# Finding the biaxial strain in the (0001) plane that gives LaMg2TaO6 (R-3) a chosen volume per atom

Using VASP with PBEsol, we search for the biaxial strain in the (0001) plane at which the volume per atom of LaMg2TaO6 (R-3) equals 12.63 Å³ to within 0.03 Å³. The settings open to us are limited to -2, -1, 0, +1 and +2 %, so only these can be considered.

We begin at 0 %, which gives 12.77 Å³.

We know that stretching a crystal usually gives it more volume. With the current value too high, this points to -1 % as the next setting, and the run there gives 12.61 Å³. This value is close enough to the target, so the search is finished.